Out of 11 crystals that contain carbon, we want one whose bulk modulus comes to 263 GPa, with a tolerance of 7 GPa. The bulk modulus is computed with PET-OMat-S in UPET, one candidate after another. The table below lists the formation energy of each candidate, taken from earlier calculations.

| candidate | structure | formation energy (eV/atom) |
|---|---|---|
| Ti8Al2C3N3 | P3m1 | −1.17 |
| Si14GeC | P3m1 | 0.14 |
| Zr3TaC4 | R-3m | −0.88 |
| HfCrWC3 | P3m1 | −0.22 |
| TaC | rock salt | −0.64 |
| CrMoSe2C2 | P2/m | 0.60 |
| Zr2Nb2MoC5 | R-3m | −0.56 |
| TaSiC2 | P-4m2 | 0.15 |
| Si3Ge2SnPb2C4 | P1 | 0.63 |
| Si6GeSnC4 | Cm | 0.25 |
| Hf5C2N3 | I4/mmm | −1.53 |

Within crystals that contain carbon, earlier results link the two properties. Crystals with a higher formation energy mostly have a lower bulk modulus, and we pick the next candidate with this in mind. First we calculate CrMoSe2C2 and get 133 GPa. The value is below the target, so we go to a lower formation energy. Zr2Nb2MoC5, with −0.56 eV/atom, gives 260 GPa. With this result, the crystal we were after has been found.